The pressure at which PHF2 (P2_12_12_1) attains a specified density

For PHF2 (P2_12_12_1), the question is which pressure yields a density of 2.9 g/cm³, within 0.1 g/cm³. The answer is sought through rev-vdW-DF2 calculations performed with VASP. Calculations are available only at the following settings: 0, 1.5, 3 and 6 GPa.

A first calculation is made at 0 GPa, with the result 2.2 g/cm³.

At this stage the result is too low. It is known that pressure raises the density. The search therefore moves to 3 GPa, where the value is 2.6 g/cm³.

On a linear estimate from the last two runs, about 5.2 GPa is required. The run at 6 GPa, closest to this, gives 2.9 g/cm³.

The value is sufficiently close to the target of 2.9 g/cm³, and the search is complete after three runs.